Matching a target basal-plane lattice thermal conductivity at 300 K within a set of crystals of space group P3m1

The task is to identify, among 15 crystals of space group P3m1, a crystal whose basal-plane lattice thermal conductivity at 300 K equals 39.1 W/(m K) within 2.0 W/(m K). Calculations are performed with PBEsol in VASP for one candidate at a time. The starting point is the transverse speed of sound of the candidates, taken from earlier calculations and given in the following table.

```
candidate  transverse speed of sound (km/s)
CaMg2AsP                                3.7
AlBN2                                   6.5
Si3Ge                                   4.3
Cd2HgSe3                                1.5
Zn3Te2S                                 2.2
MgZn2O3                                 3.0
ZnCd2Te3                                1.7
AlIn3N4                                 3.1
MgCdTe2                                 1.6
MgCdSeS                                 2.0
Zn3TeS2                                 2.5
Al3SbP2                                 3.4
GaInP2                                  3.0
ZnCd2S3                                 2.1
InAlSb2                                 2.2
```

For crystals of space group P3m1, earlier results indicate that a higher transverse speed of sound mostly comes with a higher basal-plane lattice thermal conductivity at 300 K, so the next candidate is picked accordingly.

1. We begin with AlIn3N4, and the calculation gives 62.5 W/(m K).
2. This is too high, so the next candidate should have a lower transverse speed of sound. We choose ZnCd2Te3, whose transverse speed of sound is 1.7 km/s, and obtain 4.8 W/(m K).
3. The straight line through the last two results hits the target near 2.5 km/s in transverse speed of sound. Of the crystals left, Zn3TeS2 is nearest, with 2.5 km/s. It comes out at 11.0 W/(m K).
4. The result is below the target, so we continue with MgZn2O3, a candidate with a higher transverse speed of sound (3.0 km/s), and obtain 38.1 W/(m K).

Since the value falls inside the tolerance, the search ends here with this crystal as the one sought.